Here the task is to tune the pressure until the mean nearest-neighbour distance of AlRu (CsCl type) is 2.54 Å, within 0.01 Å. The runs are done with PET-MAD-S 1.6 in UPET 0.3.1. In this exercise, calculations are limited to 0, 3, 6 and 12 GPa.

We start at 6 GPa and get 2.56 Å.

At this point the result is too high, and pressure usually brings the atoms closer together. The search therefore continues with 12 GPa, which yields 2.54 Å. That is close enough to the target of 2.54 Å, and we stop after two runs.